The question was at which pressure the lattice parameter a of Sc (hcp) reached 3.30 Å, within 0.01 Å. I answered it with calculations using PET-OMat-S in UPET 0.3.1. The calculations could only be run at 0, 1.5, 3 and 4.5 GPa.

My first run was at 0 GPa. It gave 3.33 Å. The result so far was too high, and pressure usually shortens the lattice parameters. That pointed to 3 GPa as the next setting, which gave 3.27 Å. A straight line through the last two runs reached the target at about 1.5 GPa. The nearest available setting was 1.5 GPa, which gave 3.30 Å. Since that was close enough to 3.30 Å, no further runs were needed.